The question here was which of the 10 sheets that contain hafnium reaches a minimum direct gap of 1.26 eV to within 0.07 eV. I used PBE in GPAW 26.7.0 and calculated the candidates one after the other.

The table below lists the mean nearest-neighbour distance of each candidate, taken from earlier calculations.

| candidate | mean nearest-neighbour distance (Å) |
|---|---|
| HfSnSe3S | 2.6327 |
| HfSnSe2S2 | 2.6068 |
| Hf2IBrN2 | 2.4341 |
| Hf3SeS5 | 2.5657 |
| HfSn3SeS7 | 2.5782 |
| HfO2 | 2.1153 |
| ZrHfN2Cl2 | 2.3419 |
| ZrHf3S8 | 2.5574 |
| ZrHfI2N2 | 2.4603 |
| ZrHfBr2N2 | 2.3982 |

Earlier results for sheets that contain hafnium show that those with a larger mean nearest-neighbour distance mostly have a smaller minimum direct gap. I used this to guide my choice.

The search started with ZrHfN2Cl2, whose minimum direct gap turned out to be 2.27 eV. Since the result was above the target, I moved to a larger mean nearest-neighbour distance and tried Hf2IBrN2 (2.4341 Å), which gave 2.27 eV. Because the result was too high, I looked for a larger mean nearest-neighbour distance and chose Hf3SeS5 at 2.5657 Å. I got 1.22 eV. That meets the target of 1.26 eV within the tolerance, so this is the crystal I wanted, found after three runs.